### Finding the biaxial strain in the (0001) plane that gives Al3InO6 (R32) the wanted in-plane stress

At which biaxial strain in the (0001) plane does the in-plane stress of Al3InO6 (R32) reach 4.955 GPa, within 1.000 GPa? We answer this with calculations using PBEsol in VASP 6.6.1. The available settings are -2, -1, +1 and +2 %, and runs can only be done at these values.

At -1 %, the first calculation gives -5.079 GPa.

The current result is too low. We can use what we know, namely that more stretching needs more tensile stress, to pick +1 % as the next setting. It gives 4.767 GPa.

This falls within the tolerance, so the search is finished.